This experiment searches 10 crystals of space group I4_1/a that contain oxygen for a density of 6.55 g/cm³, allowing 0.10 g/cm³ either way. Each candidate is calculated separately with PET-OMat-S, using UPET. The following table lists the candidates with their mean atomic mass, which is known beforehand.

```
candidate  mean atomic mass (u)
CaWO4                        48
WAsO4                        54
WSbO4                        62
WBiO4                        76
HfTiO4                       48
BaWO4                        64
KMoO4                        33
SrMn2O4                      37
YCrO4                        34
GdNbO4                       52
```

The choice of candidates is guided by a trend seen in earlier results for crystals of space group I4_1/a that contain oxygen: where the mean atomic mass is higher, the density is mostly higher as well. The first candidate is SrMn2O4, with a density of 4.66 g/cm³. The result lies below the target, which points to a higher mean atomic mass. The next candidate is GdNbO4, with 52 u, and it gives 6.56 g/cm³. With this the search is complete. This crystal meets the target of 6.55 g/cm³ within the tolerance.